Search over pressure for a target mean nearest-neighbour distance in Si2GeO6 (C222)

Using CP2K 2026.2 with PBE+D3(BJ), we look for the pressure at which the mean nearest-neighbour distance of Si2GeO6 (C222) comes to 1.6277 Å, to within 0.0020 Å. Runs are possible only at 0, 3, 6 and 12 GPa.

Starting at 0 GPa yields 1.6321 Å. Next is 6 GPa, chosen because pressure usually brings the atoms closer together and the value so far is too high. It gives 1.6161 Å. From the last two results, a straight line suggests roughly 1.7 GPa. The nearest choice is 3 GPa, which gives 1.6237 Å. The search ends without a match. Results for 0 GPa and 3 GPa, which are neighbours among the available settings, lie on either side of 1.6277 Å, yet both fall outside the tolerance. The nearer one is 3 GPa, with 1.6237 Å. Linear interpolation puts the target at roughly 1.6 GPa.